**In search of the right pressure: the maximum atomic spin moment of BaMn2SnO6 (P4/mmm)**

My question here is simple: what pressure brings the maximum atomic spin moment of BaMn2SnO6 (P4/mmm) to 2.744 μB, give or take 0.005 μB? To find out, I ran LDA calculations in SIESTA 5.4.2. The atomic positions and cells had been relaxed with PBEsol before I ran these calculations. Only the following settings could be computed: 0, 1.5, 3 and 6 GPa.

The first calculation, at 0 GPa, comes out at 2.768 μB. At the edge of the available range, the first setting gives a value above the target. The search is thus restricted to one side. Setting 3 GPa is tried next and yields 2.724 μB.

By a straight line through the last two points, the target should lie around 1.6 GPa. At 1.5 GPa, the nearest setting, the result is 2.747 μB. This falls within the tolerance, and I stopped there.